Goal of this search: a maximum zone-centre phonon frequency without LO shift of 539.7 cm⁻¹ for NaRhO2 (R-3m), with a tolerance of 1.0 cm⁻¹. The setting varied is biaxial strain in the (0001) plane. Calculations use PBEsol in VASP. For this search, the available settings are -4.5, -3, -1.5 and 0 %. Values in between cannot be calculated.

The first run, at 0 %, gives 516.5 cm⁻¹. The first run used the setting at one end of the range. Its result was too low. Only settings on one side remain, so −3 % comes next. It gives 536.8 cm⁻¹. Still short of the target. Going further, to −4.5 %, gives 541.7 cm⁻¹. The search ends without a match. Settings −4.5 % and −3 % are neighbours, and 539.7 cm⁻¹ falls between their results. Both miss the tolerance. Of the two, −4.5 % comes closest at 541.7 cm⁻¹. Linear interpolation puts the target near −3.9 %.

All runs so far appear in the next table. They are given in the order in which they were made.

| strain (%) | max. phonon at Γ, no LO shift (cm⁻¹) |
|---|---|
| 0 | 516.5 |
| −3 | 536.8 |
| −4.5 | 541.7 |